Screening films that contain cobalt for a set maximum atomic spin moment

This search runs through 12 films that contain cobalt, one LDA calculation in GPAW at a time, until a maximum atomic spin moment of 0.80 μB, within 0.10 μB, turns up. All calculations start from crystal structures that PBEsol has already relaxed.

The table below shows the density of states near the Fermi level of every candidate, taken from earlier calculations.

```
candidate,crystal structure,film,DOS within 0.2 eV of the Fermi level (states/eV per atom)
FeCo2NiB4(010),–,"8 Å, Ni at the surface",0.694
CoRu(001),–,"8 Å, Ru at the surface",1.760
TiCo2Sn(110),Heusler,8.5 Å,0.900
Co3Pd2Ir(100),–,"8 Å, Ir at the surface",1.354
AlCo2Pt(110),–,"8 Å, Pt at the surface",1.270
CoRh(10-10),R-3m,6.0 Å,1.796
VCo2Si3(111),–,"12 Å, V at the surface",0.451
FeCo2(11-20),P-6m2,3.7 Å,1.202
TiCoCu(001),–,"9 Å, Co at the surface",1.019
CoNi2(0001),–,"12 Å, Ni at the surface",1.319
FeCo2Pt(110),–,"8 Å, Pt at the surface",1.226
CoNiPt(0001),–,"12 Å, Pt at the surface",1.149
```

Earlier results for films that contain cobalt show that those with a higher density of states near the Fermi level mostly have a larger maximum atomic spin moment as well. This trend guides the choice of candidates. FeCo2(11-20) goes first, with a maximum atomic spin moment of 2.79 μB. Too high. We turn to VCo2Si3(111), whose density of states near the Fermi level is lower at 0.451 states/eV per atom, and obtain 0.00 μB. The last two results, joined by a straight line, suggest a density of states near the Fermi level of about 0.666 states/eV per atom. Among those left, FeCo2NiB4(010) (0.694 states/eV per atom) fits best. Its result is 0.84 μB. With that, the search finds its crystal and ends.